### Determination of the biaxial strain in the (0001) plane at which InSb (wurtzite) attains a specified density

For InSb (wurtzite), the biaxial strain in the (0001) plane is to be found at which the density equals 5.761 g/cm³ within 0.020 g/cm³. Runs are made with PET-OMAD-S in UPET. Calculations are available only at the settings -2, -1, 0, +1 and +2 %.

A first calculation is made at -2 %, with the result 5.835 g/cm³. The current value being too high, the next setting is taken on the side indicated by the fact that stretching a crystal usually lowers its density. At -1 %, 5.752 g/cm³ is found. Agreement with the target within the tolerance is reached, and the search is closed, two runs having been made. Interpolating between the runs, a value of exactly 5.761 g/cm³ is expected at about -1.11 %.